### Finding the strain along [1-100] under uniaxial stress that gives Al5Ga2As5P2 (R3m) the wanted minimum direct gap

We want the strain along [1-100] under uniaxial stress that brings the minimum direct gap of Al5Ga2As5P2 (R3m) to 1.05 eV, allowing 0.01 eV either way. Calculations with PBE in VASP 6.6.1 settle this. Calculations are only available at the following settings: -4.5, -3, -1.5 and 0 %.

To begin with, we calculate at 0 % and get 1.13 eV.
A first run at the outermost setting gave a value that was too high. The only way to go from there is toward the other end, so we tried -1.5 % next and got 1.10 eV.
From a straight line through the two latest points, the target should lie near -4.0 %. At -4.5 %, the nearest available setting, we get 0.99 eV.
A linear estimate based on the last two runs gives about -2.9 %. The closest available choice is -3 %, which yields 1.05 eV.
With that, the result is within the tolerance and the search is done.